At which biaxial strain in the (001) plane does the maximum atomic spin moment of MnCuAs (Pmm2) reach 3.197 μB, within 0.005 μB? We answer this with PBE calculations in GPAW 26.7.0. Structures used here come from earlier relaxations with PBEsol. Calculations can be done at -0.5, 0, +0.5 and +1 % only, which sets the resolution of the answer.

We start at 0 % and obtain 3.129 μB.

The first value is too low, and one point gives no direction. The run at −0.5 % returns 3.090 μB.

A straight line through the last two runs reaches the target at about +0.87 %. The nearest available setting is +1 %, which gives 3.198 μB.

That meets the target of 3.197 μB within the tolerance. The search ends after three runs.